Which pressure gives GeSn5C4 (R3m) the right volume per atom

So, for GeSn5C4 (R3m): which pressure brings its volume per atom to 17.496 Å³, to within 0.090 Å³? We'll work it out with AM05, using SIESTA. Keep in mind that the choices are 0, 2.5, 5 and 10 GPa. We can't do a run at any other setting.

We start at 0 GPa and get 18.570 Å³.

The value so far is too high, and we know that pressure lowers the volume per atom. That points us to 5 GPa, which gives 17.539 Å³.

So we're within the tolerance, and that ends the search.